Here we search for one setting. What pressure brings the lattice parameter c of Ge7TeSe6 (C2/m) to 9.586 Å? We accept any result within 0.010 Å. The runs use VASP with r2SCAN. Our choice is limited to 0, 1.5, 3 and 4.5 GPa. Any other setting is outside what we can compute.

We begin with a run at 0 GPa. It returns 9.810 Å. We are too high at the moment. Recall that pressure usually shortens the lattice parameters. This points us to 1.5 GPa, which gives 9.726 Å. From a straight line through the last two results, we expect the target near 4.0 GPa. The nearest setting on offer is 4.5 GPa. There we get 9.591 Å. This is close enough to the target of 9.586 Å. We stop here.